**Screening crystals of space group C2/m that contain tin by mean nearest-neighbour distance**

Using r2SCAN in the unnamed code, we work through 13 crystals of space group C2/m that contain tin, one at a time, in search of a mean nearest-neighbour distance of 2.61 Å within 0.04 Å. We start from the known mean atomic mass of the candidates, listed below.

```
candidate    mean atomic mass (u)
Cu3Au4PdSn4                 130.0
TiMo2SnSe8                   82.5
SiGeSn2O8                    38.8
Sr4TiSnO8                    46.1
TiMo2SnTe8                  114.9
Sc2Sn2O7                     39.9
InSn                        116.8
HfSnPb2O6                    80.8
CdSn5Se6                     98.3
SiSn3O8                      42.7
Ni3Sn4                       93.0
Cu3AuSn4                    107.8
Mg2GeSnO6                    33.6
```

The choice follows a trend from earlier results for crystals of space group C2/m that contain tin: where the mean atomic mass is higher, the mean nearest-neighbour distance is mostly larger as well.

We calculate HfSnPb2O6 first and obtain 2.18 Å.

Since the result is too low, the next candidate has a higher mean atomic mass. We choose TiMo2SnTe8 (114.9 u) and obtain 2.76 Å.

A linear estimate from the last two results places the target near a mean atomic mass of 106.1 u. The nearest remaining candidate is Cu3AuSn4 (107.8 u), which yields 2.60 Å.

This crystal meets the target of 2.61 Å, and the search stops.